PBEsol calculations in VASP 6.6.1, one candidate at a time, are used to find which of 15 crystals that contain cadmium has a longitudinal speed of sound of 3.312 km/s to within 0.050 km/s. Earlier calculations give the volume per atom of each candidate:

```
candidate    structure  volume per atom (Å³)
BeCd2Se3          P3m1                 24.30
MgCdHgS3          P3m1                 24.25
Y4CdHg3          Im-3m                 24.73
ZnCd2Te2Se       I-4m2                 30.06
Zn3CdO4          Pm-3m                 10.75
Mg4CdSe4S         Imm2                 25.81
ZnCdHgTe3         Imm2                 32.14
NaInCd2Se4       I-42m                 29.24
ZnCdHgS3          Imm2                 23.03
BeCd3Se2S2        P3m1                 23.62
CdSiSbAs    I2_12_12_1                 26.72
GaInCdTe4          I-4                 32.64
CdSnSe2           R-3m                 24.40
ZnCd2S3           P3m1                 22.88
CdTe            P6_422                 30.36
```

In earlier results for crystals that contain cadmium, volume per atom and longitudinal speed of sound mostly move in opposite directions: a larger volume per atom goes with a lower longitudinal speed of sound. The next candidate is chosen on that basis.

First candidate: BeCd3Se2S2, longitudinal speed of sound 4.098 km/s.

Too high, so a crystal with a larger volume per atom is next: NaInCd2Se4 (volume per atom 29.24 Å³). It gives 3.380 km/s.

From the last two results on a straight line, the target lies at about 29.77 Å³ in volume per atom. The run on ZnCd2Te2Se (30.06 Å³) gives 3.507 km/s.

The rule of thumb fails for ZnCd2Te2Se: its result moved away from the target. So volume per atom is not the only factor. The search goes on. To bring the value down, ZnCdHgTe3 is chosen for its larger volume per atom (32.14 Å³). Result: 3.181 km/s.

Linear estimate: target near volume per atom 31.30 Å³. CdTe, at 30.36 Å³, is closest among those left and gives 3.277 km/s.

This crystal is the one that was looked for, and the search ends.